**Finding the biaxial strain in the (010) plane that sets the mean nearest-neighbour distance of Zn3HgSe4 (Pm)**

The target is a mean nearest-neighbour distance of 2.4662 Å for Zn3HgSe4 (Pm), with a tolerance of 0.0009 Å. The biaxial strain in the (010) plane is varied, and each setting is calculated with Stillinger-Weber in LAMMPS. Only the values -1.5, -1, -0.5 and 0 % can be sampled in the calculations.

A first run at 0 % yields 2.4713 Å. The value so far is too high. We know that stretching a crystal usually moves its atoms apart. The next run therefore used -1 %. It gave 2.4594 Å. A linear estimate from the last two runs puts the target near -0.43 %. The closest setting is -0.5 %. It gives 2.4657 Å. This value is close enough to the target. The search is complete after three runs.